This entry records a search among 12 crystals that contain aluminium for one with a density of 8.2 g/cm³, within 0.2 g/cm³. Candidates are calculated one after another with SevenNet-l3i5, using SevenNet.

Each candidate's mean atomic mass is available beforehand and is given in the table.

\begin{tabular}{lrr}
\hline
candidate & structure & mean atomic mass (u) \\
\hline
AlGaO3 & R3 & 28.9 \\
TiAl3O6 & R3 & 22.5 \\
AlIn4N5 & R-3m & 55.6 \\
YAlF6 & P4/mmm & 28.7 \\
YAl3N4 & P-43m & 28.2 \\
AlFeCoNi & P4mm & 50.1 \\
TiAlBi2O6 & C2/m & 58.9 \\
TiAlCu2 & Heusler & 50.5 \\
YAlO3 & P3m1 & 32.8 \\
AlMo4S8 & F-43m & 51.3 \\
Y3AlN4 & Pm-3m & 43.7 \\
AlGa2InSe6 & Cm & 75.5 \\
\hline
\end{tabular}

Candidates are picked using a trend seen in earlier results for crystals that contain aluminium, where a higher mean atomic mass mostly goes with a higher density.

First, AlIn4N5 is calculated: 7.6 g/cm³. Too low, so TiAlBi2O6 is chosen next for its higher mean atomic mass of 58.9 u. Its result is 8.2 g/cm³. That matches the target of 8.2 g/cm³, and the search stops after two runs.